Which of 11 crystals of space group R-3m that contain germanium has a volume per atom of 17.80 Å³, within 0.20 Å³, is determined by calculating the volume per atom of one candidate at a time with PBE in VASP 6.6.1.

The following table lists the mean atomic mass, already known, for each candidate.

| candidate | mean atomic mass (u) |
|---|---|
| SiGe | 50.36 |
| Mn6NiGe4 | 61.71 |
| Nd4ZnFe10Ge3 | 78.82 |
| Sm4Ni9Si3Ge2 | 75.51 |
| Mn2Fe4HgGe | 75.81 |
| HfVGe2 | 93.67 |
| InFe2Co4Ge | 66.86 |
| Mn3NiPd4Ge2 | 79.44 |
| Si3Ge3N8 | 29.59 |
| GeC | 42.32 |
| Mn4CrCo10Ge5 | 61.21 |

Earlier results for crystals of space group R-3m that contain germanium show that those with a higher mean atomic mass mostly have a larger volume per atom. This guides the choice of candidates.

For the first candidate, Nd4ZnFe10Ge3, the volume per atom comes out as 16.65 Å³.

With the value too low, the next choice is Mn3NiPd4Ge2, whose mean atomic mass of 79.44 u is higher. The calculation gives 14.57 Å³.

Contrary to expectation from the mean atomic mass, the result for Mn3NiPd4Ge2 is further from the target. The search proceeds with the remaining candidates. Since the value falls short of the target, the search moves to a higher mean atomic mass and takes HfVGe2 (93.67 u). Its result is 17.93 Å³.

HfVGe2 meets the target with 17.93 Å³, after three runs.